For MgO (rock salt), we seek the biaxial strain in the (001) plane giving a density of 3.530 g/cm³, with a tolerance of 0.008 g/cm³, from r2SCAN calculations carried out in GPAW. Calculations are available only at -1.6, -0.8, 0, +0.8 and +1.6 %.

A first run at 0 % returns 3.585 g/cm³.

It is known that stretching a crystal usually lowers its density. As the result was too high, the search moved to +0.8 % and obtained 3.546 g/cm³.

The change went the right way but fell short. Continuing to +1.6 % gives 3.506 g/cm³.

The target of 3.530 g/cm³ lies between the results for +0.8 % and +1.6 %, which are neighbouring settings, but neither is within the tolerance. The closer one is +0.8 %, with 3.546 g/cm³. Linear interpolation between the two reaches the target at about +1.12 %.

In order of execution, the runs are as follows.

| strain (%) | density (g/cm³) |
|---|---|
| 0 | 3.585 |
| 0.8 | 3.546 |
| 1.6 | 3.506 |